To locate the shear strain between [001] and [010] that brings the minimum direct gap of GaAl3As4 (Cm) to 0.97 eV (tolerance 0.01 eV), we carried out a series of LDA calculations with VASP. Calculations are available only at the following settings: 0, +1.5, +3 and +4.5 %.

An initial calculation at 0 % yields 1.02 eV. The first run used the extreme setting and returned a value that was too high. This left settings on a single side of it, of which +3 % was tried next. The result was 0.91 eV. Drawing a straight line through the two most recent runs gives an estimate of about +1.4 %. The nearest setting available is +1.5 %, which yields 0.97 eV. This lies within the tolerance of the target value, and the search therefore stops here.